Co3Sn2S2 (R-3m): setting the volume per atom by biaxial strain in the (0001) plane

This brief seeks the biaxial strain in the (0001) plane that brings the volume per atom of Co3Sn2S2 (R-3m) to 15.544 Å³ within 0.020 Å³, using PBE in VASP 6.6.1. The available settings are limited to -1, -0.5, 0, +0.5 and +1 %.

A first run at +1 % yields 15.982 Å³. So far the value is too high. It is known that stretching a crystal usually gives it more volume. Accordingly, 0 % is tried next and gives 15.760 Å³. By a linear estimate the target lies at about −0.97 %. The nearest setting is −1 %, and it returns 15.540 Å³. That is close enough to 15.544 Å³, and the search finishes here.